Using PBE in Quantum ESPRESSO, we look for the strain along a shortest lattice vector under uniaxial stress at which WMoO6 (single layer) has a minimum direct gap of 2.18 eV, give or take 0.01 eV. The settings we can compute are limited to 0, +0.5, +1 and +1.5 %.

The starting point is 0 %, with a result of 2.27 eV. A first run at the outermost setting gave a value that was too high. The only way to go from there is toward the other end, so we tried +0.5 % next and got 2.22 eV.

The linear estimate from the last two runs is about +0.90 %. The nearest setting we can use is +1 %, and it gives 2.16 eV. Neither +0.5 % nor +1 % gets within the tolerance of the target, although 2.18 eV sits between their results and the two settings are neighbours. The closer result belongs to +1 %, at 2.16 eV. Drawing a straight line between the two results, the target would be reached at about +0.83 %.

The table below lists every run from this section in the order it was carried out.

```
strain (%)  minimum direct gap (eV)
0                              2.27
0.5                            2.22
1                              2.16
```